The formation energy of NaH2N (Fddd) as a function of the share of Na replaced by Li

To find the share of Na replaced by Li for which the formation energy of NaH2N (Fddd) equals -0.40 eV/atom within 0.01 eV/atom, we run a series of PBEsol calculations in the unnamed plane-wave code. The calculations are limited to a fixed set of settings, namely 0, 25, 50, 75 and 100 %.

The search begins at 100 %, with a result of -0.56 eV/atom. Next came 75 %, which gave -0.51 eV/atom. It was chosen because the first run, made at the outermost setting, had produced a value that was too low, leaving only the settings on one side.

A straight line through the last two runs reaches the target at about 20 %. The nearest available setting is 25 %, which gives -0.43 eV/atom. From a linear estimate based on the last two runs, the target lies at about 6 %. Running at 0 %, the nearest available setting, yields -0.40 eV/atom. The result falls within the tolerance, which completes the search in four runs.